## Search over strain along [100] under uniaxial stress for a target volume per atom in Si3GeSnC3 (Cm)

Calculations with PET-MAD-S 1.6+D3(BJ) in UPET serve to locate the strain along [100] under uniaxial stress at which Si3GeSnC3 (Cm) reaches a volume per atom of 13.90 Å³, within 0.01 Å³. Runs are possible at 0, +1, +2 and +3 % only, so the answer has to be one of these settings.

A first run is made at 0 % and gives 13.66 Å³.

With the value too low, the choice of the next setting follows from the fact that stretching a crystal usually gives it more volume. It is +1 %, with a result of 13.74 Å³.

According to a straight line through the two latest runs, the target should be met near +3.0 %. The nearest setting, +3 %, gives 13.90 Å³.

With this value inside the tolerance, the search stops after three runs.